## Finding the pressure at which ZnBeS2 (P-4m2) reaches a target density

The aim is to find the pressure at which the density of ZnBeS2 (P-4m2) equals 3.545 g/cm³ to within 0.010 g/cm³. I use PBEsol calculations carried out with VASP 6.6.1. The settings available to me were 0, 1.5, 3 and 6 GPa, and I have no results in between.

The initial run at 0 GPa gives a value of 3.464 g/cm³.
At this point my result was too low. It is known that pressure raises the density, so the next setting I chose was 1.5 GPa, and it yielded 3.522 g/cm³.
I continue in the same direction to 6 GPa, as the previous step was too short. It gives 3.681 g/cm³.
Because the target falls between the values at 1.5 GPa and 6 GPa, the next run is at 3 GPa. The result is 3.577 g/cm³.
Neither 1.5 GPa nor 3 GPa reaches 3.545 g/cm³ within the tolerance, although these neighbouring settings enclose it. I therefore report 1.5 GPa, whose result of 3.522 g/cm³ is the closest. From a linear interpolation between the two results, the target would be met at about 2.1 GPa.